The goal is a crystal with a mean nearest-neighbour distance of 2.701 Å, within 0.040 Å, from a pool of 17 crystals that contain bromine. Calculations with PBEsol, run in VASP 6.6.1, check the candidates one by one.

The following table lists the known mean atomic mass of each candidate.

| candidate | mean atomic mass (u) |
|---|---|
| Rb2Ge2Br3Cl3 (P-4m2) | 66.2 |
| Ag4BrCl3 (Pm-3m) | 77.2 |
| ScV2BrN2 (P-6m2) | 42.5 |
| Cs2InAgBrCl5 (I4mm) | 74.6 |
| Cd3Br2Cl2F2 (Fmmm) | 67.3 |
| GaBi3Br3 (Pm-3m) | 133.8 |
| Ca2I3Br (C2/m) | 90.1 |
| Ca2PBr (R-3m) | 47.8 |
| K3BrCl2 (P-3m1) | 44.7 |
| K2BrClO6 (Cm) | 29.0 |
| Cs2LiInBr6 (P4/mmm) | 86.7 |
| CsKAg4IBrCl4 (Pm) | 79.3 |
| BaSrLi2Br6 (P4/mmm) | 71.8 |
| CsKAgBiI5Br (Imm2) | 120.3 |
| Cs3SbBr6 (Fm-3m) | 100.0 |
| KSn2AsBr2 (P-6m2) | 85.2 |
| Li3BrCl2 (Immm) | 28.6 |

The search is guided by earlier results for crystals that contain bromine, in which a higher mean atomic mass usually came with a larger mean nearest-neighbour distance. Calculated first, Cs2InAgBrCl5 yields a mean nearest-neighbour distance of 2.788 Å. Since the result is too high, the search turns to Cd3Br2Cl2F2, whose mean atomic mass is lower at 67.3 u. Its result is 2.374 Å. A straight line through the last two results puts the target at a mean atomic mass of about 73.1 u. Of the crystals left, BaSrLi2Br6 comes nearest, at 71.8 u, and gives 2.736 Å. After three runs, BaSrLi2Br6 delivers 2.736 Å, which meets the target of 2.701 Å.